## Screening crystals of space group P6_3/mmc by mean nearest-neighbour distance

Target: a mean nearest-neighbour distance of 2.8531 Å, within 0.0500 Å. The candidates are 14 crystals of space group P6_3/mmc. Their mean nearest-neighbour distance is calculated one by one with MACE-MPA-0 in MACE. Known values of the mean atomic mass for the candidates are these.

\begin{tabular}{lr}
\hline
candidate & mean atomic mass (u) \\
\hline
Li9Ge4 & 27.2 \\
YAlCo3Si & 53.5 \\
TaMn2 & 96.9 \\
AlC & 19.5 \\
Li9Si4 & 13.4 \\
MgNb2 & 70.0 \\
LiGaO2 & 27.2 \\
Ti2Ga & 55.2 \\
InNi2 & 77.4 \\
PdRuGe & 93.4 \\
YbC6 & 35.0 \\
HfP & 104.7 \\
GaInTe3 & 113.5 \\
SnCN2 & 39.7 \\
\hline
\end{tabular}

Earlier results cover crystals of space group P6_3/mmc. In them, a larger mean nearest-neighbour distance usually accompanies a higher mean atomic mass. That trend guides which candidate comes next.

1. The opening candidate is PdRuGe, with a result of 2.5478 Å.
2. The value falls short. A higher mean atomic mass should help. GaInTe3 has 113.5 u and gives 2.8528 Å.

The match is found. The search ends here, after two runs.